### Crystals of space group Cmcm that contain oxygen and their maximum zone-centre phonon frequencies without LO shift: finding a match

We're looking among 10 crystals of space group Cmcm that contain oxygen for one with a maximum zone-centre phonon frequency without LO shift of 707 cm⁻¹, give or take 20 cm⁻¹. Each candidate is calculated with SevenNet-0 in SevenNet, one after the other.

Each candidate's mean nearest-neighbour distance is already known from earlier calculations, and the table shows them.

<table>
<tr><th>candidate</th><th>mean nearest-neighbour distance (Å)</th></tr>
<tr><td>TaCrO4</td><td>1.884</td></tr>
<tr><td>MgHf2O5</td><td>2.029</td></tr>
<tr><td>NbPO4</td><td>1.641</td></tr>
<tr><td>VPO4</td><td>1.618</td></tr>
<tr><td>CaRuO3</td><td>2.090</td></tr>
<tr><td>Rb2PbO3</td><td>2.360</td></tr>
<tr><td>HgPbO3</td><td>2.236</td></tr>
<tr><td>Sc2SnO5</td><td>2.057</td></tr>
<tr><td>AsPO4</td><td>1.639</td></tr>
<tr><td>BaSO4</td><td>1.702</td></tr>
</table>

Earlier results for crystals of space group Cmcm that contain oxygen show that those with a larger mean nearest-neighbour distance mostly have a lower maximum zone-centre phonon frequency without LO shift. That gives us a way to choose the next candidate.

For the first run we take CaRuO3 and get 527 cm⁻¹. Since that's too low, we look for a smaller mean nearest-neighbour distance. For TaCrO4 the mean nearest-neighbour distance is 1.884 Å, and the result is 923 cm⁻¹. A straight line through the last two results puts the target at a mean nearest-neighbour distance of about 1.996 Å. Of the crystals left, MgHf2O5 comes nearest with 2.029 Å, and it gives 689 cm⁻¹. Since the result is within the tolerance of the target value, this is the crystal we wanted.